For Cs2SnCl6 (Fm-3m), we looked for the pressure at which the band gap was 3.80 eV, give or take 0.02 eV. We ran HSE06@PBE in GPAW at one setting after another. As a first step, done beforehand, the crystal structures had been relaxed with PBEsol. We restricted ourselves to 0, 1.5, 3, 4.5 and 6 GPa, because no calculations could be carried out at any other setting.

As a starting point we chose 0 GPa. The result was 3.99 eV. We had started at one end of the range, and the result there was already too high. Because no setting lay further out on that side, the search could only continue in the other direction. The next run used 1.5 GPa and returned 3.81 eV. Since this was close enough to the target of 3.80 eV, no further runs were needed.